# Search among crystals that contain gallium for a set band gap

Which of these 10 crystals that contain gallium has a band gap of 1.11 eV, within 0.10 eV? We calculate the band gap one candidate at a time, using HSE06@PBE in GPAW. Structures were not relaxed in these runs. They had been relaxed earlier with r2SCAN.

The mean atomic mass of each candidate is already known:

```
candidate   structure  mean atomic mass (u)
GaAlP2          P-4m2                    40
Ga4P3F3            Cm                    43
GaInTl2Se4      I-42m                   114
Al5GaSb6         Pmm2                    78
GaB2PN2          P3m1                    25
AlGa3P2N2          Cm                    41
GaAlN2          P-4m2                    31
AlGa5N6            R3                    38
AlGaIn6N8          Cm                    56
Al4GaInAs6       C222                    62
```

For crystals that contain gallium, earlier results show a trend: those with a higher mean atomic mass mostly have a smaller band gap. The search uses this. First candidate: GaAlP2. Its band gap is 2.27 eV. Too high. Next is a crystal with a higher mean atomic mass: Al4GaInAs6, at 62 u. It gives 1.93 eV. Above target. Next candidate: Al5GaSb6, whose mean atomic mass is higher at 78 u. Result: 1.52 eV. The result is above target. We move to a higher mean atomic mass and pick GaInTl2Se4 (114 u). Result: 1.09 eV. GaInTl2Se4 meets the target with 1.09 eV. The search took four runs.